Which biaxial strain in the (0001) plane brings the mean nearest-neighbour distance of BaSrMn2O6 (P6_3/mmc) to 2.0921 Å within 0.0010 Å? Runs with PBEsol in GPAW 26.7.0 answer this. The search is limited to 0, +1, +2 and +3 %. Runs at other settings are not possible.

Starting at 0 % yields 2.0772 Å.

So far the result is too low. We know that stretching a crystal usually moves its atoms apart. This points to +2 %, which gives 2.0896 Å.

The value moved toward the target but stopped short. At +3 %, further on, it is 2.0956 Å.

We found no setting within the tolerance. The target of 2.0921 Å lies between the values for +2 % and +3 %. Of these, +2 % is closer, at 2.0896 Å. Interpolating between the two gives roughly +2.4 %.